For Ba2ZrTiO6 (Fm-3m), the task is to find the strain along [110] under uniaxial stress at which the mean nearest-neighbour distance comes to 2.1662 Å, give or take 0.0007 Å. The runs were done with PET-OMAD-S in UPET. Keep in mind that we can only run the calculations at -1.5, -1, -0.5 and 0 %, so the answer has to be one of those settings.

A first run at 0 % gives 2.1711 Å. The current result is too high, and stretching a crystal usually moves its atoms apart. Putting those two together, the next setting to try was -1 %. It gave 2.1619 Å.

A linear estimate from the last two runs suggests -0.53 %. I ran the nearest available setting, -0.5 %, and got 2.1665 Å. That is close enough to 2.1662 Å, so no further runs were needed.